What biaxial strain in its plane gives BiSbS3 (single layer) a minimum direct gap of 1.23 eV, within 0.01 eV? PBE calculations in Quantum ESPRESSO 7.5 provide the answer. Calculations are available only at 0, +1.5, +3 and +6 %.

A first run at 0 % yields 1.26 eV.

At the first setting, which lies at one end of those available, the value is too high. It follows that the next candidate is +3 %. This run gives 1.19 eV.

A straight line through the last two runs reaches the target at about +1.3 %. The nearest available setting, +1.5 %, gives 1.23 eV.

This meets the target of 1.23 eV within the tolerance after three runs.